I want the biaxial strain in the (001) plane that brings the minimum direct gap of BaSrZr2O6 (Pmm2) to 3.513 eV, within 0.010 eV, and I find it through PBEsol calculations in VASP 6.6.1. I took the structures from an earlier relaxation with r2SCAN. Only the following settings can be used for a run: -1.5, -0.75, 0, +0.75 and +1.5 %.

My first run is at -1.5 % and gives 3.606 eV. Because the first run, at the end of the range, gave a value that was too high, I could only move in one direction. I chose 0 % and obtained 3.452 eV. Drawing a straight line through the last two points, I expect the target at about -0.59 %. The run at -0.75 %, the nearest setting, gives 3.515 eV. That is within the tolerance, so the search stops here.